Runs with PBE in CP2K were carried out on MoSeS (single layer) to find the biaxial strain in its plane that gives a minimum direct gap of 1.485 eV, within 0.010 eV. Only the settings -1, 0, +1 and +2 % are available for the runs.

A first run was made at +2 %, giving 1.390 eV.

Since the first run, at an extreme setting, gave a value that was too low, the settings on one side only are left. The next run is made with 0 %, giving 1.582 eV.

According to a straight line through the last two points, the target lies at about +1.0 %. A run at the nearest setting, +1 %, yielded 1.482 eV.

This agrees with the target of 1.485 eV within the tolerance. The search is therefore completed, after three runs.